# CdPbS2 (R3m): the pressure that gives a chosen minimum direct gap

The question here is the pressure at which the minimum direct gap of CdPbS2 (R3m) comes to 1.319 eV, within 0.010 eV. It is answered by calculations with PBE in Quantum ESPRESSO. Calculations can be done at 0, 2, 4 and 6 GPa and at no other setting.

A first calculation at 0 GPa yields 1.520 eV. A value that is too high at the outermost setting leaves a single direction open. The search therefore continues with 4 GPa and obtains 1.400 eV.

A straight line through the last two runs reaches the target at about 6.7 GPa. The nearest setting available is 6 GPa, which gives 1.324 eV. This agrees with 1.319 eV to within the tolerance, and the search is complete.